Volume per atom as a selection criterion for crystals of two elements

Among 13 crystals of two elements, which one has a volume per atom of 17.07 Å³, to within 0.80 Å³? Candidates are calculated one after the other with PBEsol in VASP. The mean atomic mass is already known for each candidate and is listed in the following table.

| candidate | mean atomic mass (u) |
|---|---|
| Co2Ni (P4/nmm) | 59 |
| TiMo (R-3m) | 72 |
| La8S (P-62m) | 127 |
| Ti3Pt (Pm-3n) | 85 |
| Ni3Pd (Imm2) | 71 |
| Co5Ru (Amm2) | 66 |
| SbAs (R3m) | 98 |
| Nb2Mo (Fmmm) | 94 |
| GaPb (NiAs type) | 138 |
| W4Mo (R-3m) | 166 |
| CoO (R-3m) | 37 |
| Si5Pb3 (C222) | 95 |
| BiSb3 (R-3m) | 144 |

Among crystals of two elements, a higher mean atomic mass has mostly been found together with a larger volume per atom in earlier results, and the search is directed accordingly.

The first calculation is carried out for BiSb3 and yields a volume per atom of 31.30 Å³. The value lies above the target. The search therefore moves to TiMo, whose mean atomic mass of 72 u is lower, and obtains 15.70 Å³. Since the result falls short of the target, the next candidate should have a higher mean atomic mass. Ti3Pt, at 85 u, is selected and yields 15.41 Å³. The result for Ti3Pt moved away from the target, contrary to the rule of thumb, which shows that the mean atomic mass is not the only factor. The search continues. Being below the target, this result points to a crystal with a higher mean atomic mass. Si5Pb3, whose mean atomic mass is 95 u, gives 21.40 Å³. On a linear estimate from the last two results, the target corresponds to a mean atomic mass of about 88 u. The candidate nearest to this is Nb2Mo, at 94 u, and the calculation gives 16.67 Å³. With this result the search is complete after five runs. The crystal matches 17.07 Å³ within the tolerance.